CoSi2 (fluorite): lattice parameter a controlled by pressure

Target: a lattice parameter a of 5.251 Å ± 0.006 Å for CoSi2 (fluorite). Setting varied: pressure. Method: AM05, run in VASP 6.6.1. Runs are possible only at the following settings: 0, 2, 4 and 8 GPa.

First run: 4 GPa, giving 5.269 Å. The result so far is too high. As pressure usually shortens the lattice parameters, the search moves to 8 GPa, which yields 5.238 Å. Result: no setting qualifies. The neighbours 4 GPa and 8 GPa bracket 5.251 Å without reaching the tolerance. 8 GPa is nearer, with 5.238 Å. On a straight line between them, 5.251 Å is reached at about 6.3 GPa.